Question: which of 10 films with (001) faces has an ionisation energy of 9.63 eV, within 0.20 eV? The ionisation energy is calculated with HSE06@PBE in GPAW 26.7.0, one candidate at a time. Relaxation of the structures was done earlier with r2SCAN, not with the method used here. Each candidate's band gap, taken from earlier calculations:

```
candidate,crystal structure,film,band gap (eV)
BaO2(001),I4/mmm,6.9 Å,4.174
CaZnF4(001),I4_1/a,11.0 Å,7.493
NaReO4(001),I4_1/a,11.5 Å,5.171
NaMgF3(001),Pnma,5.4 Å,7.821
BiPO4(001),Cmcm,14.4 Å,5.312
PbSe(001),rock salt,12.4 Å,1.431
NaBF4(001),Cmcm,10.4 Å,10.038
SrZrO3(001),Pnma,8.6 Å,5.236
Li4HN(001),I4_1/a,7.4 Å,1.897
Al4GeO8(001),C2/m,15.2 Å,3.942
```

Earlier results for films with (001) faces show that a larger band gap mostly goes with a higher ionisation energy, which guides the choice.

First candidate: Li4HN(001), with an ionisation energy of 3.22 eV. To go up, the next choice is NaMgF3(001), whose band gap of 7.821 eV is larger. It gives 9.57 eV. This crystal fits the target, so the search stops here.